Finding the biaxial strain in the (001) plane that gives In4SbAs2P (Pmm2) a chosen volume per atom

We ask at which biaxial strain in the (001) plane the volume per atom of In4SbAs2P (Pmm2) reaches 28.80 Å³, within 0.06 Å³, and answer with PBEsol calculations in VASP 6.6.1. We treat the settings as a discrete list: -2.4, -1.2, 0, +1.2 and +2.4 %. A run at any value outside this list is not possible.

At 0 %, our first run yields 28.98 Å³.

The last value is too high, and stretching a crystal usually gives it more volume. So we step to −1.2 %, where the calculation returns 28.66 Å³.

No available setting meets the tolerance. The target of 28.80 Å³ falls between −1.2 % and 0 %, of which −1.2 % comes closer with 28.66 Å³. Interpolating linearly between them, we expect the target at roughly −0.7 %.